**Finding the biaxial strain in the (100) plane that gives Nb2WMoO8 (C2/m) a chosen maximum atomic spin moment**

For Nb2WMoO8 (C2/m), the question is which biaxial strain in the (100) plane brings the maximum atomic spin moment to 0.92 μB within 0.02 μB. Calculations with RPBE in SIESTA 5.4.2 were used to find out. Before these calculations, the structures were relaxed using a different method, PBE. In practice, runs were possible at the following settings and no others: 0, +0.8, +1.6 and +2.4 %.

Starting at 0 % gives a value of 0.80 μB. The first run used the setting at one end of the available range, and the value it gave was too low. This meant that only the settings on one side of it were left to try, so the next run used +1.6 %, which gave 1.04 μB. A straight line through the last two runs reaches the target at about +0.80 %. The nearest available setting is +0.8 %, which gives 0.92 μB. This lies close enough to the target of 0.92 μB, and the search was therefore stopped after three runs.

The table below lists all of the runs described above, in the order in which they were carried out.

| strain (%) | max. spin moment of an atom (μB) |
|---|---|
| 0 | 0.80 |
| 1.6 | 1.04 |
| 0.8 | 0.92 |